Setting the strain normal to the plane of AlGaIn2O6 (R3) through the choice of biaxial strain in the (0001) plane

At which biaxial strain in the (0001) plane does the strain normal to the plane of AlGaIn2O6 (R3) reach -1.7 %, within 0.2 %? PBEsol calculations in VASP 6.6.1 answer this. Only -2, -1, +1 and +2 % are available as settings for the runs.

We start at -2 % and obtain 1.7 %. So far the result is too high, and a crystal that is stretched in a plane usually gets thinner across it. The search therefore moves to +1 % and obtains -0.8 %. A linear estimate based on the last two runs gives about +2.1 %. The closest setting available is +2 %, with -1.6 %. The result is close enough to -1.7 %, and the search ends here.

The table lists all runs described above in the order in which they were made.

| strain (%) | normal strain (%) |
|---|---|
| -2 | 1.7 |
| 1 | -0.8 |
| 2 | -1.6 |